Protocol: selecting one of the crystals of space group Cm by its shear modulus

Aim: a crystal among 11 crystals of space group Cm with a shear modulus of 23 GPa, within 2 GPa. Method: PET-OMat-S in UPET 0.3.1, one candidate at a time. Before starting, I collect the known volume per atom of each candidate from earlier calculations in a table.

| candidate | volume per atom (Å³) |
|---|---|
| CaMg2Al2 | 24.5 |
| Pd5Pt3Si8 | 15.2 |
| Al6AsP5 | 21.3 |
| ZnHgS2 | 23.3 |
| Si7Ge5 | 21.7 |
| Ni7IrSi8 | 12.5 |
| CdSnPbSe3 | 27.3 |
| GeSnAsP | 22.0 |
| Si5Ge4PbC2 | 19.0 |
| Al5GaAs4P2 | 22.6 |
| MnCoPt2B2 | 11.0 |

I guide the choice by a trend seen in earlier results for crystals of space group Cm: those with a larger volume per atom mostly have a lower shear modulus. I begin with Si5Ge4PbC2 and obtain a shear modulus of 54 GPa. With the result above the target, I go to a larger volume per atom and calculate CdSnPbSe3 (27.3 Å³). It gives 17 GPa. From a straight line through the previous two points, I expect the target at a volume per atom of roughly 26.0 Å³. I calculate CaMg2Al2 (24.5 Å³), the nearest one left, and obtain 18 GPa. The value is below the target. I move to Al5GaAs4P2, whose volume per atom is smaller (22.6 Å³), and obtain 42 GPa. A straight line through the last two results puts the target at a volume per atom of about 24.1 Å³. Among the remaining candidates, ZnHgS2 comes nearest (23.3 Å³). It gives 22 GPa. That matches the target of 23 GPa within the tolerance, and I stop after five runs.